Which of 10 crystals that contain gallium has an elastic constant C12 of 110.05 GPa, within 5.00 GPa? The elastic constant C12 is computed one candidate at a time with SevenNet-l3i5+D3(BJ) in SevenNet. Here are the candidates with their volume per atom, taken from earlier calculations:

```
candidate   structure  volume per atom (Å³)
GaInS2          P-6m2                  24.1
GaInTe2         P-6m2                  32.5
CaLiGaAs2        P3m1                  20.5
Sc2GaInN4       P-42m                  13.8
Li2AlGaGe2        R3m                  17.5
AlGa2InO6       P-3m1                  10.8
ScZn3GaO6         R3m                  12.0
GaIn4N5           I-4                  14.9
YGaO3             R32                  12.2
GaInAs2          P3m1                  25.7
```

The choice uses a trend from earlier results for crystals that contain gallium: where the volume per atom is larger, the elastic constant C12 is mostly lower.

1. Starting with Li2AlGaGe2: 50.12 GPa.
2. Too low. A smaller volume per atom should help, so the next candidate is AlGa2InO6, with a volume per atom of 10.8 Å³. It gives 193.25 GPa.
3. A straight line through the last two results puts the target at a volume per atom of about 14.7 Å³. Closest among those left is GaIn4N5 (14.9 Å³), which gives 101.70 GPa.
4. Joining the last two results by a straight line, the target falls at a volume per atom of about 14.5 Å³. Next is Sc2GaInN4, at 13.8 Å³: 129.84 GPa.

The search stops here with no candidate found. Both the data so far and the guiding rule point to a volume per atom between 13.8 Å³ and 14.9 Å³. No untried crystal has one in that range. The closest after four runs was the value for GaIn4N5, 101.70 GPa.